Which biaxial strain in the (111) plane gives Na2MoO4 (spinel) a mean nearest-neighbour distance of 1.9754 Å, within 0.0004 Å? Calculations with PBE in SIESTA 5.4.2 settle this. The workflow accepts only -1.5, -0.75, 0, +0.75 and +1.5 % as settings, so the answer has to come from this list.

Our first run uses −1.5 % and returns 1.9653 Å. So far the result is too low. We know that stretching a crystal usually moves its atoms apart, so the next run uses 0 % and gives 1.9752 Å. With this result inside the tolerance, the search is complete.